Calculations with PBEsol in GPAW 26.7.0 are used to find a suitable pressure for LaS (rock salt). The target is a Fermi velocity of 7.438 ×10⁵ m/s. The tolerance is 0.006 ×10⁵ m/s. The available settings are limited to 0, 0.5, 1 and 1.5 GPa.

Run one uses 0 GPa. It yields 7.319 ×10⁵ m/s.

With 1 GPa, the second run gives 7.401 ×10⁵ m/s. It is chosen because the first run, made at the end of the range, gave a value that is too low. Only one side of the range was left to search.

The linear estimate through the two latest points is 1.45 GPa. Rounded to an available setting, this is 1.5 GPa. The calculation there gives 7.440 ×10⁵ m/s.

The target of 7.438 ×10⁵ m/s is reached within the tolerance. The search stops after three runs.